The question is which of 13 crystals that contain manganese has a mean nearest-neighbour distance of 1.979 Å, within 0.030 Å. The mean nearest-neighbour distance is calculated with MACE-MPA-0 in MACE 0.3.16, one candidate at a time.

Each candidate's mean atomic mass is known beforehand and listed here.

| candidate | structure | mean atomic mass (u) |
|---|---|---|
| MnCu2SnS4 | I-42m | 53.6 |
| MnGaNiPt | F-43m | 94.6 |
| K2MnAuF6 | Fm-3m | 44.4 |
| MnCdTe2 | Pmn2_1 | 105.6 |
| MnZnS2 | P3m1 | 46.1 |
| MnWAs | P4/nmm | 104.6 |
| Mn3Si | Fm-3m | 48.2 |
| Mn3FeNi12 | Im-3m | 57.8 |
| Mn3Co2NiGe6 | Cmmm | 64.8 |
| Y2MnNiO6 | P-6m2 | 38.7 |
| MnNiPdPt | Pmmm | 103.8 |
| MnMoS3 | P2_1/m | 49.4 |
| VMnC | I-4m2 | 39.3 |

For crystals that contain manganese, earlier results show a larger mean nearest-neighbour distance mostly in those with a higher mean atomic mass. The search follows this.

I started with MnCdTe2. Its mean nearest-neighbour distance comes out as 2.798 Å.

The result is above the target, so I took Y2MnNiO6, with a lower mean atomic mass of 38.7 u. It gives 2.003 Å.

This is the crystal I was looking for, so the search ends here.